# Selecting from crystals that contain lithium by target maximum zone-centre phonon frequency without LO shift

Target: a maximum zone-centre phonon frequency without LO shift of 481 cm⁻¹, within 20 cm⁻¹, among 12 crystals that contain lithium. Each candidate is calculated in turn using PBE in VASP 6.6.1. Earlier calculations give the following mean nearest-neighbour distance for each candidate.

| candidate | mean nearest-neighbour distance (Å) |
|---|---|
| Li4PbSe2I2 (P4/mmm) | 2.700 |
| CsLiTeO4 (I-4) | 2.047 |
| LiInSn (half-Heusler) | 2.944 |
| LiCuCl2 (P3m1) | 2.356 |
| KLiTa2O6 (R3m) | 2.024 |
| LiMg2Pt (Heusler) | 2.782 |
| Li2MgPb (Heusler) | 2.955 |
| Li3As (P6_3/mmc) | 2.548 |
| LiNbS2 (P6_3/mmc) | 2.516 |
| LiYTeO (P3m1) | 2.187 |
| LiAgF2 (Pmn2_1) | 1.985 |
| Li4BrCl3 (Cmmm) | 2.597 |

Earlier results suggest that, within crystals that contain lithium, the maximum zone-centre phonon frequency without LO shift is mostly lower where the mean nearest-neighbour distance is larger. This informs the next choice. The first candidate is LiMg2Pt, with a maximum zone-centre phonon frequency without LO shift of 356 cm⁻¹. That is too low. The next candidate has a smaller mean nearest-neighbour distance: Li3As (2.548 Å), which gives 455 cm⁻¹. By a linear estimate, the target corresponds to a mean nearest-neighbour distance of about 2.487 Å. Of the remaining candidates, LiNbS2 is closest at 2.516 Å. Its result is 444 cm⁻¹. The result for LiNbS2 moved away from the target, against the rule of thumb, so the mean nearest-neighbour distance is not all that counts. The search continues. As the value is below the target, LiCuCl2 is chosen next for its smaller mean nearest-neighbour distance of 2.356 Å. It yields 327 cm⁻¹. LiCuCl2 runs against the expected trend and moves away from the target. Other factors besides the mean nearest-neighbour distance play a part. The search continues. As the value is below the target, KLiTa2O6 is chosen next for its smaller mean nearest-neighbour distance of 2.024 Å. It yields 920 cm⁻¹. The straight line through the two latest results meets the target at a mean nearest-neighbour distance near 2.270 Å. The next candidate, LiYTeO (2.187 Å), returns 483 cm⁻¹. That matches the target of 481 cm⁻¹ within the tolerance, so this is the crystal looked for, found after six runs.